Finding a crystal with the right minimum optical phonon frequency among crystals that contain germanium

Here we search 10 crystals that contain germanium for one with a minimum optical phonon frequency of 45 cm⁻¹, with a tolerance of 4 cm⁻¹. Each step is a PET-OMat-S+D3(BJ) calculation in UPET for a single candidate.

The table below lists the bulk modulus of each candidate, taken from earlier calculations.

| candidate | bulk modulus (GPa) |
|---|---|
| HfGeSn3Se5S5 (P3m1) | 35.87 |
| GeSnSb4Te8 (Cm) | 40.40 |
| Na3LiGe4 (Pnma) | 24.65 |
| Ga3TlGe4Te4 (Cm) | 31.76 |
| Si3Ge3N8 (P-6) | 202.20 |
| Zr3Si6Ge3N16 (P1) | 154.53 |
| Si6GeSn5 (P3m1) | 47.45 |
| LiGeBS4 (I-4) | 46.10 |
| GeSn2Se5S (Cm) | 34.05 |
| Si3Ge3N8 (R-3m) | 265.81 |

Earlier results tell us something helpful about crystals that contain germanium: those with a higher bulk modulus mostly have a higher minimum optical phonon frequency. We let this guide the search.

1. The first candidate is Si3Ge3N8 (R-3m), and its minimum optical phonon frequency comes out as 223 cm⁻¹.
2. To bring the value down toward the target, we try HfGeSn3Se5S5, with a lower bulk modulus of 35.87 GPa. The result is 12 cm⁻¹.
3. A linear estimate from the last two results suggests a bulk modulus of about 71.83 GPa. Among the crystals still left, Si6GeSn5 is nearest, at 47.45 GPa. Its result is 29 cm⁻¹.
4. The result is below the target. Following the rule of thumb, we move to a higher bulk modulus and choose Zr3Si6Ge3N16 (154.53 GPa), which gives 106 cm⁻¹.

The search is now finished, and it has not found the crystal we were after. From the rule behind the search and the values computed so far, the bulk modulus should fall between 47.45 GPa and 154.53 GPa. Checking the remaining candidates shows that none of them is in this range. The nearest result came from Si6GeSn5, at 29 cm⁻¹.